**Dependence of the in-plane stress of LaAu (Cmcm) on biaxial strain in the (001) plane**

Calculations with PBEsol in the unnamed plane-wave code are used to find the biaxial strain in the (001) plane at which the in-plane stress of LaAu (Cmcm) is 0.3 GPa, within 0.1 GPa. Calculations can be carried out only at -1, -0.5, +0.5 and +1 %.

Starting at +1 %, the calculation returns 0.7 GPa. The current value is too high. It is known that more stretching needs more tensile stress. The search therefore moves to +0.5 %, which yields 0.4 GPa. The target, 0.3 GPa, is thus reached within the tolerance after two runs.